## Picking a crystal by its ionisation energy from sheets that contain indium

We search 9 sheets that contain indium for one with an ionisation energy of 6.169 eV, allowing 0.100 eV either way. Each candidate is calculated on its own, with HSE06@PBE in GPAW. Keep in mind that the structures were first relaxed with r2SCAN, and only then were the values calculated with another method. Before we start, it helps to look at the band gap of each candidate. These values come from earlier calculations:

| candidate | band gap (eV) |
|---|---|
| Al4GaInTe3Se3 | 2.51 |
| GaIn5Te6 | 1.98 |
| InCl3 | 5.32 |
| InI3 | 2.71 |
| InI | 2.81 |
| Ga2InSe2S | 2.58 |
| InBr3 | 4.15 |
| InSe | 2.20 |
| InF | 2.44 |

Here is a helpful pattern from earlier results: among sheets that contain indium, the band gap and the ionisation energy mostly rise together. So we let the band gap guide our choice.

Our first candidate, InI3, gives 6.981 eV. Since the result is too high, the next candidate should have a smaller band gap. We take InSe (2.20 eV) and get 6.374 eV. Following a straight line through the two latest results, we want a band gap near 2.03 eV. GaIn5Te6, with 1.98 eV, is the closest one left. It gives 5.716 eV. Here the search comes to an end without a hit. To see why, look at the range: based on what we have computed and the rule behind the search, the band gap should sit between 1.98 eV and 2.20 eV. Every candidate still left lies outside it. Of the crystals we did compute, InSe came closest, with 6.374 eV.